### Which of the crystals of three elements has the wanted band gap

We look among 11 crystals of three elements for one whose band gap is 0.9 eV, to within 0.1 eV. Each candidate is calculated separately with PBE in FLEUR. All structures were first relaxed with PBEsol. The calculations here then started from them. For each candidate we already have the mean atomic mass:

| candidate | structure | mean atomic mass (u) |
|---|---|---|
| Zr2N2O | I4/mmm | 45.29 |
| Y3AlO6 | R3 | 38.97 |
| Mn2Fe3Co | P3m1 | 56.06 |
| ScTaP2 | P6_3/mmc | 71.96 |
| Si2GeN4 | spinel | 26.40 |
| TiNbCo2 | P4/mmm | 64.66 |
| TiNiSn | half-Heusler | 75.09 |
| NiSb2O6 | P-31m | 44.25 |
| Sn3PbSe4 | Pm-3m | 109.90 |
| SnSO | P4/nmm | 55.59 |
| CsSnF3 | cubic perovskite | 61.72 |

Earlier results for crystals of three elements show that those with a higher mean atomic mass mostly have a smaller band gap. That guides the choice here. We start with ScTaP2, which gives 0.0 eV. Since that is too low, we pick a crystal with a lower mean atomic mass, namely Mn2Fe3Co at 56.06 u. It gives 0.0 eV. The value falls short. A lower mean atomic mass should help, so NiSb2O6, at 44.25 u. It gives 0.9 eV. This is the crystal that was sought, with a value matching 0.9 eV.